We want the volume per atom of LuNbO4 (P-4m2) to be 10.348 Å³, within 0.010 Å³. The question is which pressure gives this. Calculations with LDA in VASP answer it. The allowed settings are 0, 1.5, 3, 4.5 and 6 GPa. We cannot run a calculation at any other setting.

At 0 GPa, the first calculation gives 10.559 Å³. The value so far is too high. We know that pressure lowers the volume per atom. So the next setting is 1.5 GPa, on the side this points to. It gives 10.484 Å³. The last two runs define a straight line. On it, the target lies at roughly 4.2 GPa. The closest setting we can use is 4.5 GPa, which gives 10.343 Å³. The result lies within the tolerance. We are done after three runs.